# Adjusting the biaxial strain in the (110) plane to obtain a target mean nearest-neighbour distance for InP (zinc blende)

The question addressed here was at which biaxial strain in the (110) plane the mean nearest-neighbour distance of InP (zinc blende) would equal 2.558 Å to within 0.002 Å. It was answered with PBEsol calculations in VASP. The grid of settings comprised -2, -1, 0, +1 and +2 % only.

The first run, at 0 %, gave 2.546 Å. The run so far had given a value that was too low. The next setting, +2 %, was taken on the side indicated because stretching a crystal usually moves its atoms apart. It yielded 2.559 Å. The value was within the tolerance, and the search was complete after two runs. Interpolation between the runs placed exactly 2.558 Å at about +1.85 %.